Objective: one of 13 crystals of space group R-3m with an elastic constant C12 of 32.4 GPa, to within 5.0 GPa. Method: PET-MAD-S 1.6 in UPET, one candidate per run.

Earlier calculations give the volume per atom of each candidate:

| candidate | volume per atom (Å³) |
|---|---|
| YSc2Ga2N5 | 11.1 |
| Ta4NbC5 | 11.1 |
| ZrAlN2 | 10.3 |
| Li4AgBr5 | 21.3 |
| SrHgTe2 | 33.2 |
| CdHgC2N4 | 13.6 |
| LiSbS2 | 20.4 |
| In2Ag3 | 19.9 |
| HfTa2Nb2C5 | 11.4 |
| ScGaP2 | 18.0 |
| GaInBi2 | 28.4 |
| YGaN2 | 11.9 |
| MgSn2Sb2 | 28.5 |

For crystals of space group R-3m, a lower elastic constant C12 is mostly found together with a larger volume per atom, according to earlier results. Candidates are chosen accordingly. For HfTa2Nb2C5, the first candidate, the calculated elastic constant C12 is 134.2 GPa. This is above the target, so the next candidate has a larger volume per atom: MgSn2Sb2, with a volume per atom of 28.5 Å³. It gives 25.6 GPa. From a linear fit to the last two results, the target corresponds to a volume per atom near 27.4 Å³. GaInBi2, at 28.4 Å³, is calculated next: 30.4 GPa. With this result, the crystal matching the target of 32.4 GPa is found.